Find the strain along [0001] under uniaxial stress for which the uniaxial stress of Ga2In2AsP3 (R3m) equals 1.6 GPa, within 0.3 GPa. The calculations use GFN1-xTB and run in tblite. A calculation is possible at -3, -1.5, +1.5 and +3 %, but at no other setting.

At +3 %, the first calculation gives 3.1 GPa. The value so far is too high. We know that more stretching needs more tensile stress. So the next setting is +1.5 %, on the side this points to. It gives 1.5 GPa. That is within the tolerance, and no further run is needed.